WSi2 (I4/mmm): solving for the biaxial strain in the (001) plane at a wanted volume per atom

Target: volume per atom of WSi2 (I4/mmm) equal to 13.09 Å³ within 0.02 Å³, varying biaxial strain in the (001) plane. Method r2SCAN, code unnamed. Only -2.25, -1.5, -0.75 and 0 % can be run, and nothing in between.

A first run at 0 % yields 13.42 Å³. The last value is too high, and stretching a crystal usually gives it more volume. The next setting is therefore -0.75 %, with a result of 13.25 Å³. From a linear estimate the target lies at about -1.46 %, so next is -1.5 %, the closest available. It gives 13.09 Å³. That is close enough to 13.09 Å³ to be within the tolerance, so no further runs are needed.

The table below lists every run from this procedure in the order it was carried out.

| strain (%) | volume per atom (Å³) |
|---|---|
| 0 | 13.42 |
| -0.75 | 13.25 |
| -1.5 | 13.09 |